The question is which of 11 chlorine-doped crystals has a change in volume per atom of 1.060 %, within 0.200 %. We calculate the change in volume per atom one candidate at a time with PBE in Quantum ESPRESSO.

Earlier calculations give the following distance to the site's neighbours for each candidate.

| candidate | crystal structure | defect | mean distance to neighbours (Å) |
|---|---|---|---|
| NaBr | rock salt | Cl-doped, cell of 32 atoms | 2.926 |
| HgCdTe2 | R3m | Cl-doped, cell of 28 atoms | 3.122 |
| Zn3Se2S | P3m1 | Cl-doped, cell of 24 atoms | 2.619 |
| TiN | rock salt | Cl-doped, cell of 32 atoms | 2.395 |
| Ti4C3N | R-3m | Cl-doped, cell of 32 atoms | 2.383 |
| LaRu3B2 | P6/mmm | Cl-doped, cell of 36 atoms | 2.354 |
| Cd2SeS | P-4m2 | Cl-doped, cell of 32 atoms | 2.855 |
| Ba2CuSeO2 | P4/mmm | Cl-doped, cell of 24 atoms | 2.245 |
| Nb3S4 | P6_3/m | Cl-doped, cell of 28 atoms | 2.704 |
| Ag2O | Pn-3m | Cl-doped, cell of 24 atoms | 2.460 |
| LuY2ScO6 | P3m1 | Cl-doped, cell of 30 atoms | 2.824 |

Among chlorine-doped crystals, those with a larger distance to the site's neighbours mostly have a smaller change in volume per atom, judging by earlier results. That shapes which candidate we try.

1. Our first run is on Cl-doped Ti4C3N, which gives 3.768 %.
2. The result is above target, so a larger distance to the site's neighbours is called for. Cl-doped Zn3Se2S has 2.619 Å and comes out at 2.229 %.
3. A straight line through the last two results puts the target at a distance to the site's neighbours of about 2.798 Å. Of the crystals left, Cl-doped LuY2ScO6 comes nearest, at 2.824 Å, and it gives 11.984 %.
4. Cl-doped LuY2ScO6 moved us further from the target, contrary to the rule of thumb. So distance to the site's neighbours alone does not decide it, and we continue. Since the value is too high, we try Cl-doped HgCdTe2, which has a larger distance to the site's neighbours of 3.122 Å. Result: 1.014 %.

This crystal fits the requirement, which wraps up the search after four runs.